We look for the biaxial strain in the (001) plane at which FeP2 (Pnnm) has a band gap of 1.746 eV. A deviation of up to 0.004 eV is accepted. Each run is an HSE06 calculation with VASP. Structure relaxation was done separately, with PBEsol. Runs are only possible at 0, +1.5, +3 and +4.5 %.

We start at 0 %. The result is 1.662 eV. The opening run used one end of the settings. Its value is below what we want. Only the settings on one side can help now. With +1.5 %, the result is 1.686 eV. From a linear estimate, the target lies at about +5.2 %. We pick +4.5 %, the nearest available setting, and get 1.756 eV. The target lies between the results at +1.5 % and +4.5 %. So the next run is at +3 %, between them. It gives 1.747 eV. This value is close enough to the target of 1.746 eV. The search took four runs.